Tuning Ti4CN3 (R-3m) to a wanted in-plane stress by varying the biaxial strain in the (0001) plane

At what biaxial strain in the (0001) plane does Ti4CN3 (R-3m) reach an in-plane stress of 16.20 GPa, to within 2.00 GPa? Calculations with PBEsol in VASP can settle this. The choice is limited to -3, -1.5, +1.5 and +3 %, so any answer has to be one of those.

The run at +1.5 % is the starting point, and it yields 8.48 GPa. At this point the result is too low. The physics helps here: more stretching needs more tensile stress. So +3 % is the sensible next step, and it returns 16.10 GPa. That meets the target within the tolerance, and the search ends here.